GFN1-xTB calculations in tblite are used to find the biaxial strain in its plane at which the film height of W3MoTeS7 (single layer) equals 3.61 Å to within 0.01 Å. Runs are available at -2.4, -1.2, 0, +1.2 and +2.4 % and at no other settings.

The search opens with a run at 0 %, which gives 3.58 Å. This is too low. With a single run we cannot tell which direction to move, so a second run is made at −1.2 %. It gives 3.61 Å. That is within the tolerance, and the search stops here, after two runs in total.